Goal: a minimum direct gap of 1.06 eV (tolerance 0.01 eV) for In3AsP2 (P3m1), by adjusting the biaxial strain in the (0001) plane. Method: HSE06@PBE in GPAW 26.7.0. Before these calculations, I relaxed all structures with LDA. In this setup, runs are possible only at -1.5, -0.75, 0, +0.75 and +1.5 %.

I started at −1.5 % and obtained 1.09 eV. Because the first result was too high at the extreme setting, only one side of the range is left to search. I took −0.75 % next and obtained 1.08 eV. A straight line through the last two runs reaches the target at about +0.75 %. The nearest available setting is +0.75 %, which gave 1.02 eV. From a straight line through the last two runs I expected the target near −0.25 %. The run at 0 %, the nearest setting, gave 1.06 eV. The result lies within the tolerance of the target, so no further runs are needed.